At which biaxial strain in the (0001) plane does the in-plane stress of BN (P6_3/mmc) reach −28.3 GPa, within 3.0 GPa? We answer this with calculations using rev-vdW-DF2 in VASP 6.6.1. Settings in between cannot be run. The allowed settings are -2.4, -1.2, +1.2 and +2.4 %.

We start at −1.2 %. The result is −13.8 GPa. Our value is too high. It is known that more stretching needs more tensile stress. This points to −2.4 % as the next setting. With −2.4 %, the value is −29.3 GPa. The tolerance is met. The search took two runs in total.